So here's the problem: for Al3BN4 (Pm), what pressure gives a lattice parameter a of 4.7582 Å, to within 0.0030 Å? We'll work it out with PET-OMat-S+D3(BJ) calculations in UPET. The set of possible runs is limited to 0, 2, 4, 6 and 8 GPa.

Starting at 0 GPa, the result is 4.7732 Å. The value so far is too high. We know that pressure usually shortens the lattice parameters, so the next setting should lie on the side that corrects this. That points to 2 GPa, which gives 4.7590 Å. That meets the target of 4.7582 Å within the tolerance. The search took two runs in total.